This section asks what biaxial strain in the (0001) plane brings the in-plane stress of In2SeS (P-6m2) to 0.78 GPa. A tolerance of 0.10 GPa applies, and the calculations use SevenNet-l3i5+D3(BJ) in SevenNet. No settings other than -1.6, -0.8, +0.8 and +1.6 % can be run.

The search begins at +1.6 %, which yields 1.39 GPa. Because more stretching needs more tensile stress, the search can respond to a value that is too high in a definite way. It continues with +0.8 %. That run gives 0.72 GPa. This meets the target of 0.78 GPa within the tolerance. Two runs were needed in total. An interpolation between the runs places the exact value of 0.78 GPa near +0.872 %.